Matching a required density within crystals that contain cobalt

The search covers 10 crystals that contain cobalt. Target: a density of 7.895 g/cm³, tolerance 0.200 g/cm³. Each candidate is calculated separately with PBEsol in Quantum ESPRESSO 7.5.

The table below gives the mean atomic mass of every candidate, which is known beforehand.

\begin{tabular}{lrr}
\hline
candidate & structure & mean atomic mass (u) \\
\hline
Al2CoCu & Heusler & 44 \\
TiCo2NiSi2 & Pmc2\_1 & 47 \\
CoCu2Ag & Pmm2 & 73 \\
Fe2CoNi4Pd & Pmmm & 64 \\
CoNi3Si8 & C2/m & 38 \\
FeCo2Si & Heusler & 50 \\
TaNbCo6 & P-6m2 & 78 \\
Co2Cu & P-3m1 & 60 \\
ZnCoAsBr & R3m & 70 \\
NbCo6Si3Ge3 & P6mm & 58 \\
\hline
\end{tabular}

Among crystals that contain cobalt, mean atomic mass and density mostly rise together in earlier results: a higher mean atomic mass goes with a higher density. The search uses this.

First run: Fe2CoNi4Pd, giving 9.493 g/cm³. The result is above the target, so the next candidate has a lower mean atomic mass: FeCo2Si, at 50 u. It gives 7.840 g/cm³. This crystal meets the target of 7.895 g/cm³ within tolerance. The search ends after two runs.